The search looks for the pressure that brings the density of TiTaRu2 (Heusler) to 12.23 g/cm³ within 0.03 g/cm³, using PBE calculations in GPAW. Only the settings 0, 3, 6 and 12 GPa are available for runs.

The search starts at 0 GPa with a result of 11.68 g/cm³. The value is too low, and pressure raises the density. The next setting is therefore 6 GPa, with a result of 11.97 g/cm³. From a straight line through the last two results, the target lies near 11.4 GPa. At 12 GPa, the closest available setting, the result is 12.23 g/cm³. The result lies within the tolerance of the target, and the search stops after three runs.